**Biaxial strain in the (001) plane as a handle on the mean nearest-neighbour distance of AlB3N4 (C2/m)**

I looked for the biaxial strain in the (001) plane that brings the mean nearest-neighbour distance of AlB3N4 (C2/m) to 1.4975 Å, within 0.0006 Å, using rVV10 in the unnamed plane-wave code. Runs are limited to -1, -0.5, 0, +0.5 and +1 %, and no other settings are available.

The first run, at 0 %, gives 1.5038 Å. The value so far is too high. Since stretching a crystal usually moves its atoms apart, the next setting to try is -1 %, which gave 1.4974 Å. That's within the tolerance, so the search is done. Interpolated between the runs, the setting for exactly 1.4975 Å is about -0.984 %.